# Tuning the density of Ga3As2P (P6_3mc) by biaxial strain in the (10-10) plane

Looking for the biaxial strain in the (10-10) plane that gives Ga3As2P (P6_3mc) a density of 4.734 g/cm³ (within 0.008 g/cm³). Using PBE in GPAW. We can compute at -0.8, 0, +0.8 and +1.6 % and at no other settings.

First run at 0 %: 4.683 g/cm³. -0.8 % is next, because stretching a crystal usually lowers its density and the value so far is too low. It gives 4.737 g/cm³. This meets the target of 4.734 g/cm³. Done after two runs. Interpolated: 4.734 g/cm³ exactly at about -0.756 %.